### The minimum direct gap of films that contain zinc: locating a match

We search among 10 films that contain zinc for one with a minimum direct gap of 1.50 eV within 0.09 eV, computing one candidate after the other with PBE in GPAW. From earlier calculations we already know the mean nearest-neighbour distance of every candidate. The table collects these values.

```
candidate,crystal structure,film,mean nearest-neighbour distance (Å)
ZnCdTe2(11-20),R3m,9.0 Å,2.6804
Zn2SeS(11-20),P3m1,9.9 Å,2.3469
ZnHgSe2(10-10),P6_3mc,7.3 Å,2.4837
Zn3Se2S(10-10),P6_3mc,3.4 Å,2.3392
ZnCd4Te5(100),Imm2,6.9 Å,2.7444
ZnCdSe2(11-20),R3m,4.2 Å,2.4543
ZnAs(100),Pbca,8.6 Å,2.4560
MgZn2SeS2(100),I-4m2,4.0 Å,2.3152
ZnSO4(100),I-4,10.0 Å,1.5647
MgZnSeS(11-20),P3m1,4.1 Å,2.3341
```

Among films that contain zinc, a larger mean nearest-neighbour distance mostly goes with a smaller minimum direct gap, according to earlier results. This guides our choice of candidates.

1. The search begins with ZnSO4(100) and obtains 4.32 eV.
2. The value lies above the target, so the next candidate has a larger mean nearest-neighbour distance: ZnCdSe2(11-20) at 2.4543 Å, giving 2.09 eV.
3. A straight line through the last two results places the target at a mean nearest-neighbour distance of about 2.6897 Å. Among the remaining candidates, ZnCdTe2(11-20) comes nearest, with 2.6804 Å, and gives 1.52 eV.

That matches the target 1.50 eV within the tolerance, and the search stops at this crystal after three runs.